## Matching a set surface energy within a group of films that contain cadmium

A surface energy of 0.20 J/m², within 0.03 J/m², is sought among 11 films that contain cadmium. Candidates are calculated one after another with PBEsol in Quantum ESPRESSO. For each candidate, the mean nearest-neighbour distance was calculated earlier. These values appear below.

```
candidate,crystal structure,film,mean nearest-neighbour distance (Å)
Cd3HgTe4(010),Cm,4.6 Å,2.740
ZnCd4Se2S3(100),Imm2,6.2 Å,2.431
CdO(11-20),wurtzite,7.3 Å,2.133
Cd2AsBr(11-20),P3m1,4.2 Å,2.644
CdCuSe2(11-20),R3m,6.0 Å,2.389
CdHg4Te5(100),I-4m2,9.2 Å,2.771
CdTiO3(10-11),R-3,8.7 Å,1.907
LiCdAg2(110),P4/mmm,4.5 Å,2.788
MgCd3Se2S2(010),Cm,8.4 Å,2.481
Cd2NF(11-20),R-3m,3.5 Å,2.205
CsCdBr3(10-10),P6_3/mmc,13.2 Å,2.941
```

In films that contain cadmium, the mean nearest-neighbour distance and the surface energy mostly move in opposite directions, as earlier results show. Those with a larger mean nearest-neighbour distance thus tend to have a lower surface energy. This guided the search. The search begins with CdO(11-20), which gives 0.84 J/m². This lies above the target. A larger mean nearest-neighbour distance is needed. Cd3HgTe4(010) has 2.740 Å and gives 0.20 J/m². The crystal meets the condition. The search took two runs.